This section seeks the biaxial strain in its plane for which WMoSe2S2 (single layer) attains a band gap of 1.580 eV, allowing a deviation of 0.020 eV. The band gap is calculated with GFN1-xTB using tblite 0.8.0. Runs were possible at 0, +0.75, +1.5 and +2.25 % only, and the discussion below is confined to these settings.

The first calculation, at 0 %, gives 1.698 eV. The value obtained at the extreme setting used first is too high. This leaves only the settings on one side to be examined, beginning with +1.5 %, for which the calculation gives 1.443 eV. Linear estimation from the two latest runs suggests a setting of about +0.69 %. The nearest available choice, +0.75 %, is calculated next and yields 1.589 eV. With this result, the target of 1.580 eV is met within the tolerance, and the search concludes after three runs.